I want to find, among 10 crystals that contain zirconium, one with a density of 5.025 g/cm³ within 0.300 g/cm³. Each candidate is calculated separately with PBEsol in the unnamed plane-wave code.

Known in advance is the mean atomic mass of each candidate, as follows.

| candidate | structure | mean atomic mass (u) |
|---|---|---|
| ZrTiMoN3 | I4mm | 46.18 |
| ZrNbN2 | P4/mmm | 53.04 |
| ZrNb2C3 | P-3m1 | 52.18 |
| Zr3Si | Cu3Au type | 75.44 |
| ScZrGa2Ge2 | Amm2 | 70.15 |
| ZrTi3Re8 | P3m1 | 143.71 |
| Zr2Ta2ReW | C2/m | 152.40 |
| ZrS2 | Pca2_1 | 51.78 |
| Zr2Mo2CN | I-4m2 | 66.73 |
| SrCaZr2O6 | Fm-3m | 40.61 |

Earlier results for crystals that contain zirconium show that those with a higher mean atomic mass mostly have a higher density. I use this to choose the next candidate.

First I calculate ZrTi3Re8: 14.725 g/cm³.

Too high. I move to a lower mean atomic mass and choose ZrTiMoN3 (46.18 u), which gives 7.375 g/cm³.

The result is above the target. Next I try SrCaZr2O6, whose mean atomic mass is lower (40.61 u), and obtain 4.842 g/cm³.

The result is within the tolerance, so this is the crystal I wanted.